This search addresses the shear strain between [001] and [110] at which C (diamond) attains a minimum direct gap of 5.55 eV (tolerance 0.03 eV), using the unnamed code at the PBEsol level. No settings other than 0, +1.12, +2.25 and +3.38 % were available for the calculations.

A value of 5.39 eV results from the initial calculation at +1.12 %. A value below the target is obtained, so a second point is required to establish the trend. At +2.25 %, 5.20 eV results.

A linear estimate from the last two runs places the target near +0.2 %, so the closest available setting, 0 %, is used next and yields 5.57 eV. The result falls within the tolerance, and the search was terminated at this point.